The task is to find, among 15 crystals with the Heusler structure that contain germanium, one whose maximum atomic spin moment is 6.339 μB within 0.200 μB. The maximum atomic spin moment comes from PBEsol calculations in VASP 6.6.1, run for one candidate at a time.

The mean nearest-neighbour distance of each candidate is already known from earlier calculations:

| candidate | mean nearest-neighbour distance (Å) |
|---|---|
| Co2ReGe | 2.511 |
| FeCo2Ge | 2.446 |
| MnNi2Ge | 2.476 |
| MnRu2Ge | 2.567 |
| InCo2Ge | 2.585 |
| Co2NiGe | 2.420 |
| Eu2AuGe | 3.155 |
| TbZn2Ge | 2.869 |
| MnRh2Ge | 2.596 |
| MnPd2Ge | 2.650 |
| TaRuGe2 | 2.691 |
| MnCo2Ge | 2.448 |
| VCo2Ge | 2.464 |
| ZnCo2Ge | 2.450 |
| Eu2AgGe | 3.170 |

In earlier results for crystals with the Heusler structure that contain germanium, the mean nearest-neighbour distance and the maximum atomic spin moment mostly rise together. A larger mean nearest-neighbour distance therefore points to a larger maximum atomic spin moment, and that guides the choice. For MnNi2Ge, the first candidate, the result is 3.315 μB. Since the value falls short, a candidate with a larger mean nearest-neighbour distance comes next. That is TbZn2Ge (2.869 Å), which gives 5.606 μB. The result is below the target, so I moved to a crystal with a larger mean nearest-neighbour distance, namely Eu2AuGe at 3.155 Å. It gives 6.472 μB. This is close enough to 6.339 μB, and the search ends here after three runs.